## Candidates among crystals of two elements with a prescribed minimum direct gap

Sought: a crystal among 9 crystals of two elements whose minimum direct gap is 5.5 eV, within 0.2 eV. The minimum direct gap is obtained with HSE03 in VASP, for one candidate at a time. The geometries were taken from an earlier relaxation with LDA. For all candidates, the mean atomic mass is known beforehand. The values are listed below.

```
candidate,mean atomic mass (u)
CeO2 (fluorite),57.37
HfO2 (I4_1/amd),70.16
HfO2 (fluorite),70.16
LiF (rock salt),12.97
TiO2 (I4_1/amd),26.62
ZrO2 (I4_1/amd),41.07
NaF (rock salt),20.99
GeO2 (I4_1/amd),34.88
Ag2O (Pn-3m),77.25
```

Earlier results for crystals of two elements show that those with a higher mean atomic mass mostly have a smaller minimum direct gap. This was used to guide the choice of candidates.

For the first candidate, HfO2 (fluorite), a value of 5.2 eV is found.

With the result too low, CeO2 is taken next, as its mean atomic mass of 57.37 u is lower. It gives 3.5 eV.

For CeO2, the value moves away from the target, which shows that the mean atomic mass is not the only factor. The search is continued nonetheless. A crystal with a lower mean atomic mass is required, as the last value is too low. ZrO2, whose mean atomic mass is 41.07 u, yields 5.6 eV.

The target 5.5 eV is thereby met, so this crystal was taken as the one looked for.